## Searching films with (0001) faces that contain silicon for a given work function

The question is which of 9 films with (0001) faces that contain silicon has a work function of 4.139 eV, within 0.010 eV. The work function is calculated with PBE in VASP, for one candidate at a time.

For each candidate, the mean nearest-neighbour distance is already known from earlier calculations. The following table gives these values.

| candidate | crystal structure | film | mean nearest-neighbour distance (Å) |
|---|---|---|---|
| GaMoSi(0001) | P3_212 | 6.6 Å | 2.5854 |
| MoSi2(0001) | P6_222 | 8.8 Å | 2.5017 |
| VSi2(0001) | P6_222 | 8.5 Å | 2.4821 |
| WSi2(0001) | P6_222 | 6.6 Å | 2.5339 |
| TaSi2(0001) | P6_422 | 4.4 Å | 2.5737 |
| NbSi2(0001) | P6_222 | 8.8 Å | 2.5802 |
| Pt2Si3(0001) | P6_3/mmc | 12.1 Å | 2.4497 |
| ZnIr2Si2(0001) | P-3m1 | 11.0 Å | 2.4334 |
| Hf5Si4Sn6(0001) | – | 13 Å, Si at the surface | 2.7917 |

Among films with (0001) faces that contain silicon, the mean nearest-neighbour distance and the work function mostly move in opposite directions. So a larger mean nearest-neighbour distance points to a smaller work function. This guides the next choice. First, ZnIr2Si2(0001) is calculated. The result is 5.059 eV. The value is too high. So the search moves to a larger mean nearest-neighbour distance. The next candidate is Hf5Si4Sn6(0001) (2.7917 Å), which gives 3.766 eV. Since this is too low, GaMoSi(0001) is chosen next. Its mean nearest-neighbour distance, 2.5854 Å, is smaller. It gives 4.147 eV. This is the crystal that was looked for. The search ends here.